## Selection of a crystal with a specified Young's modulus from crystals of space group P-43m

It was to be determined which of 9 crystals of space group P-43m has a Young's modulus of 90 GPa within 3 GPa. Candidates were calculated one after the other using SIESTA 5.4.2 at the PBEsol+D3(BJ) level.

The table below gives the volume per atom of each candidate, as obtained in earlier calculations.

| candidate | volume per atom (Å³) |
|---|---|
| Mg3CdS4 | 22.923 |
| Mg3ZnO4 | 11.877 |
| GaIn3P4 | 23.776 |
| In3BP4 | 21.017 |
| Zn4SeS3 | 19.916 |
| Na5Li3Te4 | 26.978 |
| Zn4Te3Se | 26.476 |
| MgCd3S4 | 23.865 |
| MgZn3O4 | 11.644 |

Earlier results for crystals of space group P-43m show that those with a larger volume per atom mostly have a lower Young's modulus. This is used to guide the choice of candidates.

A first calculation for Zn4Te3Se gave 59 GPa. The value falls short of the target. Accordingly, Zn4SeS3, whose volume per atom is smaller at 19.916 Å³, was calculated next and yielded 88 GPa. Zn4SeS3 gives 88 GPa and thereby meets the target. The search was ended after two runs.